## Screening platinum-doped crystals for a chosen change in volume per atom

The question here is which of 15 platinum-doped crystals has a change in volume per atom of 2.09 %, within 0.08 %. We calculate the change in volume per atom one candidate at a time with r2SCAN in the unnamed code.

From earlier calculations, we already know the distance to the site's neighbours of each candidate:

<table>
<tr><th>candidate</th><th>crystal structure</th><th>defect</th><th>mean distance to neighbours (Å)</th></tr>
<tr><td>MoP2</td><td>Cmc2_1</td><td>Pt-doped, cell of 36 atoms</td><td>2.56</td></tr>
<tr><td>SrNi4O8</td><td>R-3m</td><td>Pt-doped, cell of 26 atoms</td><td>1.99</td></tr>
<tr><td>Cd3Pd</td><td>Cu3Au type</td><td>Pt-doped, cell of 32 atoms</td><td>2.97</td></tr>
<tr><td>Ge</td><td>diamond</td><td>Pt-doped, cell of 32 atoms</td><td>2.41</td></tr>
<tr><td>VIr</td><td>P4/mmm</td><td>Pt-doped, cell of 32 atoms</td><td>2.71</td></tr>
<tr><td>Cu2ZnSnS4</td><td>I-42m</td><td>Pt-doped, cell of 40 atoms</td><td>2.36</td></tr>
<tr><td>Fe</td><td>fcc</td><td>Pt-doped, cell of 27 atoms</td><td>2.63</td></tr>
<tr><td>Cu8Ag3AuSn4</td><td>Cm</td><td>Pt-doped, cell of 32 atoms</td><td>2.78</td></tr>
<tr><td>W</td><td>bcc</td><td>Pt-doped, cell of 32 atoms</td><td>2.78</td></tr>
<tr><td>NbN</td><td>WC type</td><td>Pt-doped, cell of 36 atoms</td><td>2.41</td></tr>
<tr><td>Nb3Ir</td><td>Pm-3n</td><td>Pt-doped, cell of 32 atoms</td><td>2.90</td></tr>
<tr><td>Ni2Si3</td><td>P6_3/mmc</td><td>Pt-doped, cell of 30 atoms</td><td>2.48</td></tr>
<tr><td>Pd</td><td>fcc</td><td>Pt-doped, cell of 27 atoms</td><td>2.76</td></tr>
<tr><td>PdTe2</td><td>CdI2 type</td><td>Pt-doped, cell of 27 atoms</td><td>2.70</td></tr>
<tr><td>TiN</td><td>rock salt</td><td>Pt-doped, cell of 54 atoms</td><td>2.22</td></tr>
</table>

Among platinum-doped crystals, earlier results show that a larger distance to the site's neighbours mostly comes with a smaller change in volume per atom. This guides which candidate we try next.

We begin with Pt-doped Cd3Pd. The calculation gives 0.00 %. As the result falls short of the target, Pt-doped TiN, with a smaller distance to the site's neighbours of 2.22 Å, is calculated next and gives 1.03 %. With the value below the target, Pt-doped SrNi4O8 is tried next for its smaller distance to the site's neighbours of 1.99 Å. The result is 2.05 %. That matches the target of 2.09 %, and we can stop after three runs.